Which of 9 crystals that contain oxygen has a Drude plasma energy of 3.774 eV, within 0.070 eV? To find out, we calculate the Drude plasma energy with r2SCAN in VASP for one candidate after another. For each candidate, the volume per atom from earlier calculations is as follows.

| candidate | volume per atom (Å³) |
|---|---|
| Ba3GaO (Pm-3m) | 31.96 |
| Ca3GaO (Pm-3m) | 21.91 |
| CsO2 (I4/mmm) | 23.06 |
| VWCO (R3m) | 10.32 |
| Zr2Hf2O (P4/mmm) | 18.41 |
| Ca3ZnO (Pm-3m) | 22.31 |
| Ba3ZnO (Pm-3m) | 32.48 |
| LaO2 (I4/mmm) | 13.60 |
| AlWCO (P3m1) | 11.67 |

The choice is guided by what earlier results show for crystals that contain oxygen: where the volume per atom is larger, the Drude plasma energy is mostly lower.

The search begins with VWCO, and the result is 5.069 eV. Since the result exceeds the target, the next choice is Zr2Hf2O, whose volume per atom of 18.41 Å³ is larger. It yields 4.732 eV. The result lies above the target, so the search moves to a larger volume per atom. CsO2, at 23.06 Å³, gives 1.745 eV. Drawing a straight line through the last two results, we expect the target near a volume per atom of 19.90 Å³. Ca3GaO, with 21.91 Å³, is the nearest remaining candidate and gives 3.748 eV. The target of 3.774 eV is met by Ca3GaO, at 3.748 eV, after four runs.